The task is to locate the biaxial strain in its plane at which BiSbSe3 (single layer) reaches a minimum direct gap of 0.701 eV, with a tolerance of 0.010 eV. Calculations were done with PBE in GPAW. Runs are available only at 0, +1, +2 and +3 %.

The first run, at 0 %, gives 0.899 eV. Too high at the extreme setting means every candidate left lies on one side of it. The next run uses +1 % and returns 0.837 eV. From the last two points, a linear estimate places the target at about +3.2 %. The run at +3 %, the closest setting, returns 0.698 eV. Since this is within tolerance, the search ends after three runs.

All runs described above are listed below in the order they were made.

| strain (%) | minimum direct gap (eV) |
|---|---|
| 0 | 0.899 |
| 1 | 0.837 |
| 3 | 0.698 |